# Finding the thickness of a film with (001) faces that gives TiO2 (I4_1/amd) the wanted electron affinity

For TiO2 (I4_1/amd), I'm looking for the thickness of a film with (001) faces that gives an electron affinity of 4.866 eV ± 0.010 eV, using PBEsol in VASP. Before these calculations, the structures had been relaxed with PBE. Calculations were possible at 4.9, 7.3, 9.7 and 12.1 Å, and at no other settings.

At 4.9 Å the result is 4.452 eV. The value from the first run is too low, and that run used the end setting of the range. So the only settings worth trying are on the opposite side. With 7.3 Å the result is 4.792 eV. Right direction, not far enough yet. Going on to 9.7 Å gives 4.866 eV. That is within the tolerance, so the search stops here.

For reference, these are all the runs from this search, in the order they were carried out.

```json
[
  {"thickness (Å)": 4.9, "electron affinity (eV)": 4.452},
  {"thickness (Å)": 7.3, "electron affinity (eV)": 4.792},
  {"thickness (Å)": 9.7, "electron affinity (eV)": 4.866}
]
```